Determination of the biaxial strain in the (001) plane that yields a prescribed density in Ag4Br3Cl (Pm-3m)

For Ag4Br3Cl (Pm-3m), the biaxial strain in the (001) plane giving a density of 6.04 g/cm³ within 0.01 g/cm³ is searched for, using PBE as implemented in CP2K. The settings considered here are restricted to -2.4, -1.6, -0.8 and 0 %.

Starting at 0 %, the calculation gives 5.96 g/cm³.

It is known that stretching a crystal usually lowers its density. With the current value too low, the calculation was therefore repeated at -0.8 %, which yielded 6.00 g/cm³.

A straight line through the last two runs reaches the target at about -1.60 %. The nearest available setting, -1.6 %, gives 6.04 g/cm³.

The target is thus reached within the tolerance, and the search was completed after three runs.